This search looks for a crystal with a mean nearest-neighbour distance of 3.17 Å, within 0.04 Å, among 15 crystals that contain magnesium. Each candidate in turn gets an r2SCAN+rVV10 calculation in VASP 6.6.1. We already know the mean atomic mass of each candidate. The values follow.

| candidate | mean atomic mass (u) |
|---|---|
| MgSn5S6 (P4mm) | 67.5 |
| Mg2AsPSe6 (R3) | 62.8 |
| MgZn2O3 (P-3m1) | 33.8 |
| MgSiO3 (R-3) | 20.1 |
| MgSnSe2 (P4/nmm) | 75.2 |
| MgCdHgTe3 (P3m1) | 120.0 |
| Mg4Te3S (Cm) | 64.0 |
| MgZn2CdSeS3 (Cm) | 55.3 |
| Mg2SeS (P4/mmm) | 39.9 |
| Lu2MgIn (Heusler) | 122.3 |
| MgSnTeSe (P-6m2) | 87.4 |
| La4MgP4O (P-43m) | 72.0 |
| Mg3Sc (P6_3/mmc) | 29.5 |
| MgPb2S3 (Immm) | 89.1 |
| MgPbO2 (P4/nmm) | 65.9 |

The choice follows a trend in earlier results for crystals that contain magnesium: where the mean atomic mass is higher, the mean nearest-neighbour distance is mostly larger as well.

1. For the first candidate, MgSn5S6, the calculation yields a mean nearest-neighbour distance of 2.65 Å.
2. Too low, so we turn to MgCdHgTe3, whose mean atomic mass of 120.0 u is higher. It gives 2.81 Å.
3. Since the value is too low, the next choice is Lu2MgIn, with a higher mean atomic mass of 122.3 u. The calculation returns 3.17 Å.

The search therefore ends with this crystal as the one sought.